Maximum zone-centre phonon frequency without LO shift among crystals that contain lead

The task is to find, among 11 crystals that contain lead, one with a maximum zone-centre phonon frequency without LO shift of 134.60 cm⁻¹, within 30.00 cm⁻¹. Candidates are calculated one by one with SevenNet-0 in SevenNet. For each candidate, the volume per atom is known from earlier calculations. The table shows these values.

```
candidate          structure  volume per atom (Å³)
SrSn2PbO6             P4/mmm                13.963
SrZrRuPbO6              Pmmm                13.772
Sr2SnPbO6               Pmm2                14.984
HfPbO3      cubic perovskite                14.359
K2PbO3                  Cmcm                19.754
PbZrO3                  P4mm                15.227
BaSn2PbO6             P4/mmm                14.377
Sn2PbTe2Se              P3m1                32.022
CaZr2PbO6             P4/mmm                14.616
GePbB2O6                 R-3                11.415
K4AuPd3Pb4              C222                27.223
```

Earlier work on crystals that contain lead links volume per atom to maximum zone-centre phonon frequency without LO shift. A larger volume per atom mostly comes with a lower maximum zone-centre phonon frequency without LO shift. The choice of candidates follows this.

K2PbO3 is calculated first and gives 569.49 cm⁻¹. The result is above the target, so we pick a crystal with a larger volume per atom. This is K4AuPd3Pb4, with 27.223 Å³. It yields 139.49 cm⁻¹. The result matches the target within the tolerance. The search ends with this crystal after two runs.